The refractive index across crystals of space group P-3m1 and the search for a target value

The target is a refractive index of 3.26, within 0.05, among 14 crystals of space group P-3m1. We evaluate the candidates singly with PBE in VASP.

From earlier calculations, the band gap of each candidate is known:

```
candidate     band gap (eV)
K3Cr2AgO8              2.28
BaSr2HfTi2O9           2.17
Mg2ZnO3                2.89
Ba3MgNb2O9             2.78
CsKI2                  3.76
CsAu3O2                1.92
K2PtF6                 2.49
CsTlCl2                3.54
Rb2HfF6                7.11
Li2HfN2                1.89
CaMg2Sb2               0.80
La2O3                  3.85
CsLiI2                 3.50
CsNaI2                 3.54
```

The search draws on earlier results for crystals of space group P-3m1, in which the refractive index is mostly lower where the band gap is larger.

Our first calculation, on Li2HfN2, returns 2.66. The value falls short, so we move to CaMg2Sb2, with a smaller band gap of 0.80 eV. It returns 3.27. It is the crystal the search is after, so no further candidate is checked.